PBEsol calculations in VASP 6.6.1 are used to identify, among 12 crystals that contain iridium, a crystal whose density equals 6.159 g/cm³ within 0.300 g/cm³. One candidate is calculated at a time.

Known values of the mean atomic mass are given for all candidates in the following table.

| candidate | structure | mean atomic mass (u) |
|---|---|---|
| NiIr3Si2Ge2 | Pm | 104.60 |
| Al4Ni2IrRu | Pmm2 | 64.83 |
| KScIrO4 | I4mm | 48.61 |
| Ga2CuIr | Heusler | 98.80 |
| CoIrAsP | Pmm2 | 89.26 |
| SrCaScIrO6 | F-43m | 46.09 |
| IrBi2 | P2_1/c | 203.39 |
| NiIrGe | P4/nmm | 107.85 |
| IrSn | NiAs type | 155.47 |
| NiIr3Si8 | Pmmm | 71.67 |
| Co7Ir | P-6m2 | 75.59 |
| CoIrRu | I4mm | 117.41 |

Earlier results for crystals that contain iridium show that a higher mean atomic mass mostly goes with a higher density, and this trend is used to guide the choice of candidates.

The first candidate, NiIr3Si8, yields a density of 8.107 g/cm³. As the result is too high, KScIrO4 is calculated next, its mean atomic mass of 48.61 u being lower. It yields 6.521 g/cm³. The value exceeds the target, so a candidate with a lower mean atomic mass is chosen. For SrCaScIrO6 (46.09 u), 6.142 g/cm³ is obtained. With this value, the target of 6.159 g/cm³ is reached, and this crystal was taken as the answer after three runs.